### Determination of the biaxial strain in its plane that yields a prescribed band gap in MoSeS (single layer)

The aim is a band gap of 1.606 eV for MoSeS (single layer), with a tolerance of 0.010 eV. The required biaxial strain in its plane is located by a series of LDA calculations in FLEUR. The geometries used here had been obtained beforehand by relaxation with r2SCAN. The settings considered here are restricted to -2, -1, 0, +1 and +2 %.

Starting at +2 %, the calculation gives 1.133 eV.

The first calculation used the setting at one end of the range and gave a value below the target. The search was accordingly restricted to the remaining side, where +1 % yielded 1.331 eV.

A straight line through the last two runs reaches the target at about −0.4 %. The nearest available setting, 0 %, gives 1.499 eV.

A linear estimate from the last two runs places the target near −0.6 %. The closest setting available is −1 %, and it yields 1.576 eV.

Although the value moved toward the target, it did not reach it, and the search is continued at −2 %, which gives 1.612 eV.

This meets the target: at −2 %, a value of 1.612 eV is obtained, after five runs in total.

By interpolation between the runs, the target of exactly 1.606 eV is placed at about −1.83 %.